Search for the share of Ni replaced by Fe that brings the density of LuNi2B2C (I4/mmm) to 8.232 g/cm³, within 0.020 g/cm³. The values are calculated with PET-OMat-S in UPET. Runs can be made only at 0, 25, 50, 75 and 100 %. Settings in between cannot be run.

A first calculation at 75 % yields 8.325 g/cm³.

The result exceeds the target. To find the direction, a second run is made at 100 %. Result: 8.236 g/cm³.

The tolerance is met. The search stops here.